At which shear strain between [110] and [001] does the band gap of Cs2SnPbCl6 (P4/mmm) reach 1.023 eV, within 0.005 eV? This is answered with PBEsol calculations in GPAW 26.7.0. The available settings are limited to 0, +1.8, +3.6 and +5.4 %.

At 0 % the result is 1.032 eV. Run one sat at the edge of the available settings and came out too high. With one side left to search, +3.6 % is next. Result: 0.975 eV. Target between 0 % and +3.6 %. Intermediate run at +1.8 %: 1.008 eV. The search stops with no accepted setting. The results for 0 % and +1.8 %, which are neighbouring settings, enclose the target of 1.023 eV, but both miss the tolerance. 0 % gives the nearest value, 1.032 eV. A linear estimate places the target near +0.7 %.